# Choosing among crystals that contain zinc to match a set minimum direct gap

Using LDA in SIESTA, we look through 12 crystals that contain zinc one by one for a minimum direct gap of 1.07 eV, within 0.10 eV. The following table lists the candidates together with their mean atomic mass, known beforehand.

```json
[
  {"candidate": "ZnSnO2", "structure": "P4mm", "mean atomic mass (u)": 54},
  {"candidate": "Rb2Zn3TeN2", "structure": "P6/mmm", "mean atomic mass (u)": 65},
  {"candidate": "ZnHgI4", "structure": "P-4m2", "mean atomic mass (u)": 129},
  {"candidate": "BaZnF4", "structure": "R-3m", "mean atomic mass (u)": 46},
  {"candidate": "ZnIn2SiO6", "structure": "I4/m", "mean atomic mass (u)": 42},
  {"candidate": "Zn2Hg3Pb3Se8", "structure": "Cmm2", "mean atomic mass (u)": 124},
  {"candidate": "Mg5ZnO6", "structure": "P-6m2", "mean atomic mass (u)": 24},
  {"candidate": "ZnHg2PbTe4", "structure": "R3m", "mean atomic mass (u)": 148},
  {"candidate": "ZnCd2Hg2Te5", "structure": "Imm2", "mean atomic mass (u)": 133},
  {"candidate": "TiZnBr6", "structure": "R-3", "mean atomic mass (u)": 74},
  {"candidate": "HgZnTe2", "structure": "P-4m2", "mean atomic mass (u)": 130},
  {"candidate": "Zn5Se4S", "structure": "R3m", "mean atomic mass (u)": 67}
]
```

Previous results for crystals that contain zinc point to a trend: a higher mean atomic mass mostly comes with a smaller minimum direct gap. The search follows this trend.

The first candidate is Zn2Hg3Pb3Se8, and its minimum direct gap comes out as 0.84 eV.

The value falls short of the target, which points to a lower mean atomic mass. The next candidate is TiZnBr6, with 74 u, giving 1.14 eV.

This is the crystal in question, found after two runs.